Among 14 crystals of three elements, one is wanted with an isotopically pure lattice thermal conductivity at 300 K of 9.87 W/(m K), give or take 1.00 W/(m K). The isotopically pure lattice thermal conductivity at 300 K comes from r2SCAN calculations in the unnamed code, run for one candidate at a time. Below is the mean atomic mass of each candidate, known beforehand.

| candidate | mean atomic mass (u) |
|---|---|
| MgHgTe2 (P3m1) | 120 |
| GaIn2Bi3 (I-4m2) | 154 |
| HfSn3O8 (C2/m) | 55 |
| SiGe3O8 (Pmmm) | 31 |
| Zn3HgTe4 (P-43m) | 113 |
| LiAlO2 (P4_12_12) | 16 |
| GaAlAs2 (I-42d) | 62 |
| Al2PN (Pmn2_1) | 25 |
| GeSn3O8 (Cmmm) | 46 |
| Zr3N2O3 (Cmcm) | 44 |
| Ga5InP6 (P3m1) | 54 |
| Al2In3As5 (I-4m2) | 77 |
| CdZnS2 (Pmn2_1) | 60 |
| In6Sb5P (Pmm2) | 111 |

For crystals of three elements, earlier results point to a simple pattern: the mean atomic mass and the isotopically pure lattice thermal conductivity at 300 K tend to move in opposite directions. A higher mean atomic mass mostly means a lower isotopically pure lattice thermal conductivity at 300 K, and the choice follows from that.

1. Starting with Al2PN, the calculation gives 35.56 W/(m K).
2. Too high. Moving to a higher mean atomic mass, the next choice is Al2In3As5 (77 u), which yields 15.85 W/(m K).
3. That is above the target. Next comes In6Sb5P, with a higher mean atomic mass of 111 u, and it gives 9.62 W/(m K).

This is the crystal that was being looked for, so the search ends here.